**Targeting a prescribed mean nearest-neighbour distance of Lu2ScAlO6 (I4/m) via the pressure**

The target is a mean nearest-neighbour distance of 1.956 Å ± 0.001 Å for Lu2ScAlO6 (I4/m). The pressure is varied and each setting is evaluated with SevenNet-0 in SevenNet. Calculations are available only at the following settings: 0, 3, 6 and 9 GPa.

Starting at 0 GPa, the calculation returns 1.974 Å. It is known that pressure usually brings the atoms closer together. As the value so far is too high, the search moves to 6 GPa, which gives 1.956 Å. With this result inside the tolerance, the search concludes after two runs.